I want to find which of 10 crystals that contain gallium has a band gap of 2.94 eV, within 0.10 eV. I calculate the band gap one candidate at a time with r2SCAN in VASP 6.6.1. For each candidate the table gives the known mean atomic mass.

| candidate | mean atomic mass (u) |
|---|---|
| Ga4BiSb3 (P-43m) | 106.64 |
| ScAlGa2N4 (P3m1) | 33.43 |
| SrGaSnH (P3m1) | 69.27 |
| Al2GaSb2As (P3m1) | 73.69 |
| GaInCuAgSe4 (I-4) | 83.98 |
| Al2GaIn5Sb2N6 (Pm) | 64.08 |
| GaSiCN (P3m1) | 30.96 |
| AlGa4Sb5 (Imm2) | 91.47 |
| Al2Ga4As3P3 (P3m1) | 54.21 |
| GaBSbN (P3m1) | 54.08 |

In earlier results for crystals that contain gallium, the mean atomic mass and the band gap mostly move in opposite directions, with a higher mean atomic mass usually meaning a smaller band gap. This guides my choice.

My first calculation is for GaInCuAgSe4. The result is 0.31 eV.

The value falls short, so the next candidate is GaSiCN, with the lower mean atomic mass of 30.96 u. I get 3.32 eV.

The last two results define a straight line that reaches the target at a mean atomic mass of about 37.65 u. Of the candidates not yet calculated, ScAlGa2N4 (33.43 u) is closest, and its result is 2.99 eV.

This is the crystal I was looking for.